The following question is considered: at which pressure is a volume per atom of 13.114 Å³ obtained for Ti3Cu5IrW (Amm2), within 0.030 Å³? It is answered by calculations with PET-MAD-S 1.6 in UPET 0.3.1. The settings open to calculation are restricted to 0, 2, 4, 6 and 8 GPa.

At 0 GPa, the first run yields 13.695 Å³. The value obtained so far is too high. Since pressure lowers the volume per atom, the next run is made at 4 GPa, which gives 13.385 Å³. If the last two runs are joined by a straight line, the target is reached at about 7.5 GPa. The nearest setting that can be used is 8 GPa, where the value is 13.109 Å³. The tolerance is thereby met, and no further runs are needed.

For reference, the runs are summarised below in the sequence in which they were made.

| pressure (GPa) | volume per atom (Å³) |
|---|---|
| 0 | 13.695 |
| 4 | 13.385 |
| 8 | 13.109 |